Question: which of the 12 crystals that contain aluminium has a density of 7.288 g/cm³, within 0.200 g/cm³? The density is calculated with r2SCAN in GPAW 26.7.0, one candidate at a time. The mean atomic mass of each candidate is already known:

```
candidate    structure  mean atomic mass (u)
MgAl2C2          P-3m1                 20.46
AlCu              C2/m                 45.26
Al4GaInP6         P3m1                 39.86
Al3AsP2           P3m1                 36.30
TiAl3             C2/m                 32.20
AlInSbAs            Pm                 84.62
Al4AsN3          Pm-3m                 28.11
GaAlSb2          P-4m2                 85.06
Zr10AlIn6Sn      P-31m                 97.05
Al4Co2CuPt          P1                 60.55
Al3GaSb2As2       Amm2                 68.00
Al8Cu3Ir          C222                 49.89
```

Among crystals that contain aluminium, a higher mean atomic mass has mostly gone with a higher density in earlier results. The choice of candidate follows this trend.

Starting with Al4GaInP6, the density comes out as 3.096 g/cm³.

The result falls short of the target. Next: Zr10AlIn6Sn, whose mean atomic mass is higher (97.05 u). Result: 7.296 g/cm³.

This crystal is the one sought, and the search ends.